To find the strain along [0001] under uniaxial stress at which Sc2O3 (R-3c) has a birefringence of -0.076 (within 0.002), I did a series of PBEsol runs with VASP 6.6.1. Bear in mind that the only settings available for runs are -2, -1, 0, +1 and +2 %.

At 0 %, the starting point, the result was -0.083.
This falls short of the target. With only one point it is unclear in which direction to move, so the next run was at -2 %, which gave -0.099.
A straight line through the last two runs reaches the target at about +0.9 %. The nearest available setting is +1 %, which gave -0.075.
That falls within the tolerance, so no further runs were needed.

The table below gathers all of those runs, in the order they were made.

| strain (%) | birefringence, extraordinary less ordinary index |
|---|---|
| 0 | -0.083 |
| -2 | -0.099 |
| 1 | -0.075 |